The aim is to locate the biaxial strain in the (0001) plane for which the band gap of LaAlO3 (R-3c) comes to 3.99 eV within 0.01 eV, using PBE+D3(BJ) in CP2K. Only -0.5, 0, +0.5 and +1 % are available as settings for the runs.

Starting at 0 %, the calculation yields 3.90 eV. That is too low, and since a single run does not show which way to go, a second run was made at -0.5 %, giving 3.84 eV. Reversing direction after a step the wrong way, the run at +0.5 % gives 3.96 eV. The direction was right, but the step was too small. Going further, to +1 %, yields 3.99 eV. That is within the tolerance of the target, so the search stops here.